Which of 11 crystals of four elements has an effective hole mass of 1.4 mₑ, within 0.1 mₑ? Effective hole mass is calculated one candidate at a time with LDA in SIESTA. Before these runs, each structure was relaxed with r2SCAN.

The band gap of each candidate is known from earlier calculations.

```
candidate	band gap (eV)
Al4GaP4N (Imm2)	0.511
Sr2ScNbO6 (P4/mmm)	0.707
ZrHfGe2O8 (P2)	2.945
Zn5CdW2N8 (P1)	2.374
MgAg2GeSe4 (I-4)	0.436
Zr2HfPb3S9 (P3m1)	0.540
Sc2Al3BN6 (Cm)	2.759
Al4CdAs4Se (R3m)	1.458
NaIn2AgSe4 (Pc)	0.401
AlGa6As5P2 (R3m)	0.746
Li2TaNbO6 (R-3)	2.717
```

Earlier results for crystals of four elements show that those with a larger band gap mostly have a larger effective hole mass. This guides the choice. Sc2Al3BN6 first: 3.6 mₑ. The result is too high, so Zr2HfPb3S9 follows, its band gap smaller at 0.540 eV. Result 0.8 mₑ. Linear estimate from the last two results: band gap about 1.015 eV. Closest remaining is AlGa6As5P2, at 0.746 eV, giving 0.1 mₑ. Contrary to the guide, AlGa6As5P2 is further off. Band gap alone does not set the result. Continuing. A larger band gap should raise the result, so Zn5CdW2N8 (2.374 eV) is calculated next, giving 1.4 mₑ. This is the crystal sought, found after four runs.